# Setting the minimum optical phonon frequency of HfO2 (Pnma) through the choice of strain along [010] under uniaxial stress

Which strain along [010] under uniaxial stress gives HfO2 (Pnma) a minimum optical phonon frequency of 85.8 cm⁻¹, within 0.4 cm⁻¹? Runs with r2SCAN in the unnamed plane-wave code settle it. Only -3, -2, -1 and 0 % are available as settings for the runs.

We start at −3 % and obtain 91.1 cm⁻¹.

The first run used an end setting of the range and its result was too high, so only settings on one side remain. The next is −1 %, which gives 85.8 cm⁻¹.

The result is close enough to 85.8 cm⁻¹, and the search ends here.